**Matching a desired density across crystals of space group P-1**

The aim is to identify one of 13 crystals of space group P-1 with a density of 5.5 g/cm³, accurate to 0.1 g/cm³, and r2SCAN calculations in VASP 6.6.1 are carried out candidate by candidate.

The table below gives the mean atomic mass of each candidate, which is known beforehand.

| candidate | mean atomic mass (u) |
|---|---|
| Zn2NiCuS8 | 42 |
| Ga8GeSnO16 | 39 |
| Li3AlMo2As2O14 | 28 |
| PdPtAs4 | 100 |
| Zr7N4O8 | 43 |
| Zn2PHO5 | 27 |
| ZrTiSi4 | 42 |
| Zn2PHS5 | 36 |
| AlAuPt2F12 | 53 |
| Li3GaMo2As2O14 | 30 |
| Li3InMo2As2O14 | 32 |
| AlCu | 45 |
| Zn2AsO5 | 36 |

The choice of candidates was guided by earlier results for crystals of space group P-1, in which a higher mean atomic mass is mostly accompanied by a higher density.

Beginning with ZrTiSi4, one obtains a density of 4.5 g/cm³. Because the last value is too low, AlCu is chosen next for its higher mean atomic mass of 45 u, yielding 5.5 g/cm³. This crystal is therefore the one that was sought, and the search ended there.